This example asks at which share of Ge replaced by Pb the maximum gap near the Fermi level of GeO2 (rutile) equals 3.8 eV, to within 0.1 eV. We answer it by calculations in the unnamed plane-wave code with HSE06. Calculations are available only at the following settings: 0, 6.25, 12.5 and 25 %.

Our starting point is 12.5 %, which gives 3.0 eV. The value is too low. Since one run cannot tell us in which direction to move, we try a second setting, 0 %, and obtain 3.8 eV. The result lies within the tolerance, so no further runs are needed.